Finding the pressure that gives ZnCdSeS (P3m1) a chosen volume per atom

Using Stillinger-Weber in LAMMPS, we look for the pressure that brings the volume per atom of ZnCdSeS (P3m1) to 23.198 Å³, within 0.100 Å³. The runs can only be made at the following settings: 0, 2, 4 and 6 GPa.

A first calculation at 6 GPa yields 21.815 Å³.

To correct a value that is too low, we use the fact that pressure lowers the volume per atom. This leads to 4 GPa, and the run gives 22.350 Å³.

From the last two runs, a linear estimate gives about 0.8 GPa. The run at 0 GPa, the nearest setting available, yields 23.599 Å³.

A linear estimate from the last two runs puts the target near 1.3 GPa. The nearest setting we can use is 2 GPa. It gives 22.944 Å³.

Since 0 GPa and 2 GPa are neighbours and their results bracket 23.198 Å³ without either being close enough, no setting satisfies the tolerance. We report 2 GPa as the closest, with 22.944 Å³, and note that linear interpolation gives about 1.2 GPa for the target.